# Selecting among crystals of space group P-6m2 by mean nearest-neighbour distance

The aim is to find which of 11 crystals of space group P-6m2 has a mean nearest-neighbour distance of 2.8217 Å, to within 0.0300 Å. The mean nearest-neighbour distance is calculated with r2SCAN in the unnamed plane-wave code, one candidate at a time. The search is guided by the mean atomic mass, known for all candidates and given below.

| candidate | mean atomic mass (u) |
|---|---|
| TaV2N3 | 54.14 |
| W2SiC | 101.94 |
| Nb2GeSn | 94.29 |
| ZrHfN2 | 74.43 |
| Sr2Au2AsP | 112.51 |
| VRuN2 | 45.01 |
| LiY6Sc | 73.17 |
| Ta3V2N5 | 71.48 |
| TiTaAg2 | 111.14 |
| HfNbV2N4 | 53.66 |
| AlCu6Rh | 63.90 |

Previous work on crystals of space group P-6m2 shows that a higher mean atomic mass usually goes with a larger mean nearest-neighbour distance. Within crystals of space group P-6m2, this serves as a guide when choosing which candidate to calculate.

For HfNbV2N4, the first candidate, the mean nearest-neighbour distance comes out at 2.1194 Å.

That falls short, so the next candidate is Nb2GeSn, with a higher mean atomic mass of 94.29 u. The calculation gives 2.5613 Å.

This is too low, so the next candidate has a higher mean atomic mass: Sr2Au2AsP, with 112.51 u. It gives 2.8009 Å.

The search therefore ends here, after three runs, with this crystal as the answer.